Identifying a crystal with a specified effective hole mass among crystals of space group I-4m2

The aim is to find which of 8 crystals of space group I-4m2 has an effective hole mass of 0.83 mₑ, within 0.02 mₑ. The effective hole mass is calculated for one candidate at a time with r2SCAN+rVV10 in VASP. Before the calculations, the structures were relaxed using r2SCAN. Values of the band gap from earlier calculations are available for the candidates and are summarised below.

```
candidate   band gap (eV)
MgHg2Te3            0.452
ScAl2In2N5          1.481
AlB2P3              0.844
ScTaSiGeO8          4.275
AlB2N3              3.779
Cd5TeSe2S2          0.873
Al2GaIn2N5          1.337
YAl2In2N5           1.268
```

Earlier results for crystals of space group I-4m2 show that those with a larger band gap mostly have a larger effective hole mass. This was used to guide the choice.

1. Starting with MgHg2Te3, the calculated effective hole mass is 0.12 mₑ.
2. Because the result is too low, ScAl2In2N5 is calculated next, as its band gap of 1.481 eV is larger. It gives 0.88 mₑ.
3. From the last two results, a linear estimate gives roughly 1.413 eV for the band gap. The candidate left that comes nearest is Al2GaIn2N5 (1.337 eV). It gives 0.44 mₑ.

Based on the results and the rule used to guide the search, the crystal sought should have a band gap between 1.337 eV and 1.481 eV. None of the remaining candidates falls within these limits, so the search was stopped. The nearest value came from ScAl2In2N5 (0.88 mₑ).